Using Quantum ESPRESSO with PBE, runs at several values of the biaxial strain in its plane are made until the ionisation energy of WMoSe4 (single layer) is within 0.01 eV of 5.13 eV. Runs are available only at the following settings: -1.6, -0.8, 0, +0.8 and +1.6 %.

At 0 %, the starting point, the result is 5.21 eV. That is too high. One run does not show which way to go, so a second run follows at +0.8 %. It gives 5.24 eV. A linear estimate based on the last two runs suggests -2.13 %. Since -1.6 % is the nearest setting available, that is where the next run goes. It gives 5.13 eV. That falls within the tolerance, which completes the search in three runs.